This search goes through 11 crystals of space group I4/mmm that contain ruthenium to find one with an elastic constant C13 of 118 GPa within 4 GPa. The calculations use PBEsol in VASP, one crystal at a time. For each candidate, the formation energy is already known from previous calculations. The values are:

```
candidate  formation energy (eV/atom)
YRu2Si2                         −0.93
YRu2P2                          −1.11
Ti3Ru2                          −0.63
Al3Ru2                          −0.68
NiRu2Si6                        −0.39
LaRu2P2                         −1.09
SrRu2P2                         −0.96
BaRu2As2                        −0.70
PtRhRu2                          0.05
SrRu2As2                        −0.67
CaRu2P2                         −0.97
```

Among crystals of space group I4/mmm that contain ruthenium, a higher formation energy has mostly gone together with a higher elastic constant C13 in earlier results. The search uses this as a guide.

The first candidate is LaRu2P2, and its elastic constant C13 comes out as 83 GPa. To bring the value up, we go to a higher formation energy. The candidate YRu2Si2, at −0.93 eV/atom, gives 112 GPa. The result lies below the target. We therefore move to a higher formation energy and calculate BaRu2As2 (−0.70 eV/atom), which yields 59 GPa. This does not follow the rule of thumb: BaRu2As2 takes the result away from the target. Other factors besides the formation energy play a part, and the search goes on. Since the value is too low, the next candidate is NiRu2Si6, with a higher formation energy of −0.39 eV/atom. Its result is 170 GPa. From a linear estimate through the last two results, the target lies near a formation energy of −0.54 eV/atom. The closest remaining candidate is Ti3Ru2, at −0.63 eV/atom, which gives 118 GPa. Since this is within the tolerance of the target, no further crystals need to be examined.